The minimum direct gap of crystals of two elements and a search for a chosen value

Among 14 crystals of two elements, I searched for the one whose minimum direct gap is 0.904 eV, with a tolerance of 0.200 eV. I calculated the minimum direct gap for each candidate in turn using SCAN in GPAW. Before these calculations, I had relaxed the crystal structures with PBE.

I started from the known mean atomic mass of the candidates, listed below.

```
candidate	structure	mean atomic mass (u)
Si3Ge	P3m1	39.22
TiO2	P3_221	26.62
GeO2	Pbcn	34.88
SiO2	Fd-3m	20.03
BeSe	wurtzite	43.99
Si3Sn	P3m1	50.74
BeTe	wurtzite	68.31
TiO2	I4_1/amd	26.62
SiO2	C222_1	20.03
GeO2	rutile	34.88
InP	R-3m	72.90
GeO2	Fd-3m	34.88
HfSe2	P4_2/nmc	112.14
BP	R-3m	20.89
```

Among crystals of two elements, a higher mean atomic mass mostly goes with a smaller minimum direct gap, according to earlier results. This helped me decide which candidate to try.

I started with SiO2 (C222_1), which gave 6.142 eV.

Because the result was too high, I looked for a higher mean atomic mass and chose InP at 72.90 u. I got 0.714 eV.

I took this crystal as the answer, having made two runs.